**Screening of crystals that contain molybdenum for a target formation energy**

The target is a formation energy of −0.63 eV/atom, with a tolerance of 0.03 eV/atom, and the candidates are 12 crystals that contain molybdenum. Their formation energy is calculated individually with PBE+D3(BJ) in GPAW. Earlier calculations provide the mean nearest-neighbour distance for all candidates. These values are collected below.

| candidate | structure | mean nearest-neighbour distance (Å) |
|---|---|---|
| TaMoTeS3 | P3m1 | 2.4986 |
| WMoSe4 | Pmmn | 2.5287 |
| TiPdMoS6 | Cm | 2.3805 |
| MoSeS | P3m1 | 2.4533 |
| TiMoS4 | P-6m2 | 2.4097 |
| MoTeSe | P3m1 | 2.6072 |
| MoGeP2F4 | Amm2 | 1.9171 |
| Ta4MoS8 | P-3m1 | 2.4639 |
| ZrMoS4 | Cm | 2.4414 |
| WMoTe4 | Pm | 2.7317 |
| VMoTe3S | P3m1 | 2.5895 |
| TaVWMoO11 | R3m | 1.7822 |

For crystals that contain molybdenum, previous calculations indicate that the formation energy is mostly higher where the mean nearest-neighbour distance is larger. The candidates are selected on this basis. The first calculation, for MoGeP2F4, yields a formation energy of −1.19 eV/atom. The value lies below the target. Choosing a larger mean nearest-neighbour distance, the next candidate is TiMoS4 at 2.4097 Å, giving −1.13 eV/atom. Since the value is too low, the search moves to a larger mean nearest-neighbour distance and takes WMoTe4 (2.7317 Å), which yields −0.18 eV/atom. By a linear estimate, the target corresponds to a mean nearest-neighbour distance of about 2.5792 Å. The candidate nearest to this, VMoTe3S at 2.5895 Å, yields −0.46 eV/atom. A linear estimate from the last two results puts the target near a mean nearest-neighbour distance of 2.5032 Å. The closest remaining candidate is TaMoTeS3, with 2.4986 Å, which yields −0.82 eV/atom. The last two results, connected by a straight line, point to a mean nearest-neighbour distance of about 2.5466 Å. The next candidate is therefore WMoSe4, whose mean nearest-neighbour distance of 2.5287 Å is closest. Its result is −0.62 eV/atom. The crystal thus meets the target of −0.63 eV/atom, and no further candidate is examined.